Sought among 10 crystals of four elements: a formation energy of -3.43 eV/atom, within 0.10 eV/atom. Candidates are calculated one at a time with PBEsol in VASP.

Known volumes per atom of the candidates, taken from earlier calculations, are listed below.

```
candidate   structure  volume per atom (Å³)
LaMgPO           R-3m                  19.3
Zn3Pd3GeSn         Pm                  15.3
Ba4Sr2H3N3       C2/m                  20.8
Hg2SnTeSe2       Imm2                  25.3
Sr2ZrHfO6        Pmm2                  14.0
KAl2TlF8         Cmmm                  13.4
Sr2MgSO6        Fm-3m                  10.6
GaHgSbSe          R3m                  28.7
SrTi3Pb2O9       Amm2                  12.2
LaYSi2O7         C2/m                  13.6
```

Previous results for crystals of four elements mostly pair a larger volume per atom with a higher formation energy, and candidates are chosen accordingly. Candidate 1 is GaHgSbSe, with a formation energy of -0.20 eV/atom. Above the target, so a smaller volume per atom is tried next. Sr2ZrHfO6, at 14.0 Å³, gives -3.42 eV/atom. Match found after two runs: this crystal meets -3.43 eV/atom within tolerance.